The question addressed by these r2SCAN calculations in VASP 6.6.1 is at which strain along [010] under uniaxial stress the density of SiO2 (Cc) equals 2.24 g/cm³, within a tolerance of 0.01 g/cm³. Only the settings -3.6, -2.4, -1.2 and 0 % were available for the runs.

Starting from 0 %, the first result is 2.21 g/cm³. At this point the result is too low. It is known that stretching a crystal usually lowers its density. This points the search toward −2.4 %, where the value is 2.28 g/cm³. From the last two runs, a linear estimate puts the target at about −1.0 %. The closest setting available is −1.2 %, and there the result is 2.24 g/cm³. This is within the tolerance of the target, so the search ends here.